### Solution: the share of F replaced by Br needed for a given mean nearest-neighbour distance of NaF (rock salt)

Problem: find the share of F replaced by Br for which the mean nearest-neighbour distance of NaF (rock salt) is 2.950 Å, within 0.030 Å. Method: calculations with PET-OMAD-S, carried out in UPET 0.3.1. Calculations can only be carried out at the following settings: 0, 25, 50, 75 and 100 %.

The search begins with a run at 0 %, which gives 2.324 Å. Next comes 50 %, which gives 2.726 Å. It is chosen because the first run, made at the extreme setting, gave a value that was too low, so only settings on the opposite side are left to try.

A straight line through the last two runs reaches the target at about 78 %. The nearest available setting is 75 %, which gives 2.869 Å. A linear estimate based on the last two runs gives about 89 %. Running at the nearest setting, 100 %, yields 2.967 Å. No more runs are needed, since this result is within the tolerance of the target.